Which of 9 crystals with the rutile structure that contain oxygen has an elastic constant C44 of 121.68 GPa, within 2.00 GPa? To find out, I calculated the elastic constant C44 with PET-MAD-S 1.6 in UPET 0.3.1 for one candidate after another. From earlier calculations I already have the mean nearest-neighbour distance of every candidate. They are listed here:

```
candidate	mean nearest-neighbour distance (Å)
SnO2	2.059
HfO2	2.083
TiO2	1.947
RuO2	1.943
NbO2	2.010
SiO2	1.759
GeO2	1.877
PbO2	2.175
WO2	1.964
```

In my earlier results for crystals with the rutile structure that contain oxygen, those with a larger mean nearest-neighbour distance mostly have a lower elastic constant C44. I used this to guide the choice, but only within crystals with the rutile structure that contain oxygen.

First I calculated SnO2 and got 98.69 GPa.

That is too low, so I moved to a crystal with a smaller mean nearest-neighbour distance: NbO2, at 2.010 Å. It gave 93.55 GPa.

The result for NbO2 moved away from the target, against the rule of thumb, so the mean nearest-neighbour distance is not all that counts here. I carried on with the search regardless. To bring the value up, I turned to a crystal with a smaller mean nearest-neighbour distance. That was TiO2, at 1.947 Å, which gave 122.19 GPa.

This crystal is the one I was looking for, so the search ends here.